Screening crystals that contain selenium for a target band gap

Among 11 crystals that contain selenium, one with a band gap of 0.861 eV ± 0.050 eV is sought. Each candidate is calculated in turn, using PBEsol in GPAW. The calculations use structures relaxed earlier with PBE. For each candidate the mean atomic mass is known in advance:

```
candidate     structure  mean atomic mass (u)
Ag8SnSe6         Pmn2_1                  97.0
ZrHfTiSe6          P3m1                  87.9
GaInGeSe4         I-4m2                  81.9
ScZn2CuSe4        I-42m                  69.4
Zn2CdSeS2          P3m1                  64.4
CdSe           wurtzite                  95.7
Mg2Cd2TeSe3        Pmm2                  79.7
K2ZrZnSe4         F-43m                  68.8
GeSeS        I2_12_12_1                  61.2
MgHgSe2          P6_3mc                  95.7
MgGa2Se4          I-42m                  68.5
```

The choice relies on earlier results for crystals that contain selenium: where the mean atomic mass is higher, the band gap is mostly smaller.

The first candidate is Ag8SnSe6, with a band gap of 0.000 eV.

That is too low. Next comes a crystal with a lower mean atomic mass: Mg2Cd2TeSe3, at 79.7 u. It gives 0.880 eV.

This is the crystal that was sought. The search ends.